Among 11 films with (11-20) faces that contain oxygen, the goal is an electron affinity of 3.87 eV, within 0.09 eV. Candidates are calculated individually with PBEsol using GPAW.

For each candidate we already have the band gap from earlier calculations:

| candidate | crystal structure | film | band gap (eV) |
|---|---|---|---|
| HfZnO3(11-20) | R3c | 5.3 Å | 2.7 |
| MgZn2CdO4(11-20) | P3m1 | 5.0 Å | 1.6 |
| ZnCdO2(11-20) | R3m | 10.1 Å | 0.7 |
| KScO2(11-20) | R-3m | 4.8 Å | 2.3 |
| TaNbAg2O6(11-20) | R-3 | 10.9 Å | 1.7 |
| InCuO2(11-20) | R-3m | 5.0 Å | 0.4 |
| CsInO2(11-20) | P6_3/mmc | 3.4 Å | 2.4 |
| HfTeO(11-20) | P3m1 | 5.3 Å | 1.1 |
| Li2Ga2S3O(11-20) | – | 8 Å, O at the surface | 2.2 |
| NaNbO3(11-20) | R3c | 5.5 Å | 3.3 |
| TiZnO3(11-20) | R-3 | 7.6 Å | 3.0 |

Among films with (11-20) faces that contain oxygen, the earlier results show a trend: a larger band gap mostly comes with a smaller electron affinity. This tells us where to look.

Starting with HfTeO(11-20), the calculated electron affinity is 4.24 eV. That is too high, so the next candidate should have a larger band gap: TaNbAg2O6(11-20), with 1.7 eV. It gives 3.93 eV. This crystal matches the target within tolerance, which ends the search.